This example asks at which biaxial strain in the (0001) plane the mean nearest-neighbour distance of Li6In5Cd (P3m1) equals 2.88 Å, to within 0.01 Å. We answer it by calculations in MACE with MACE-MPA-0. Calculations are available only at the following settings: -2.4, -1.6, -0.8 and 0 %.

The search begins at 0 %, where the result is 2.92 Å. The value so far is too high. Since stretching a crystal usually moves its atoms apart, the next setting should lie on the side this indicates, so we try -1.6 %. It gives 2.90 Å. The direction was right, but the step was too small. A run further on, at -2.4 %, gives 2.88 Å. That is close enough to 2.88 Å, and the search stops after three runs.

For reference, the runs described above are collected in the following table, in the order they were carried out.

```
strain (%)  mean nearest-neighbour distance (Å)
0                                          2.92
-1.6                                       2.90
-2.4                                       2.88
```